Of 10 crystals of three elements, the one whose band gap equals 3.722 eV to within 0.100 eV is to be identified. Calculations are done singly, with HSE06@PBE using GPAW 26.7.0. The structures used here are those obtained from a relaxation with PBE.

As a guide, the mean atomic mass of each candidate is tabulated below.

| candidate | mean atomic mass (u) |
|---|---|
| In2TeS (Cm) | 97.3 |
| Al2GaN3 (Immm) | 27.6 |
| ZnHgF4 (I4_1/amd) | 57.0 |
| Zn5Te3Se2 (Cm) | 86.8 |
| Ga3As2P (I-4m2) | 65.0 |
| RbCdCl3 (cubic perovskite) | 60.8 |
| LiPSe2 (C2/m) | 49.0 |
| Cd2SeS (Cm) | 84.0 |
| Mg3Zn2O5 (Immm) | 28.4 |
| Rb5H4Cl (I4/mmm) | 46.7 |

In earlier work on crystals of three elements, crystals with a higher mean atomic mass have mostly shown a smaller band gap. The next candidate is chosen with this in mind. First, RbCdCl3 was calculated, giving 2.982 eV. The value lies below the target. The next calculation was for Rb5H4Cl, which has a lower mean atomic mass (46.7 u), and the result was 3.780 eV. The result matches the target of 3.722 eV, so this is the crystal that was looked for. The search took two runs.